### Controlling the lattice parameter a of Sr (fcc) by share of Sr replaced by Li

For Sr (fcc), we seek the share of Sr replaced by Li at which the lattice parameter a comes to 5.00 Å within 0.08 Å, using PBEsol calculations in Quantum ESPRESSO. Calculations are available only at 0, 25, 75 and 100 %, so the answer must be chosen from these settings.

The search begins at 100 % with a value of 4.33 Å. The value from the first run, made at a limiting setting, falls below the target. The search therefore continues on the only side left, where 25 % gives 5.65 Å. A straight line through the last two runs reaches the target near 62 %. The nearest available setting, 75 %, gives 4.98 Å. This agrees with the target of 5.00 Å within the tolerance, so the search ends after three runs.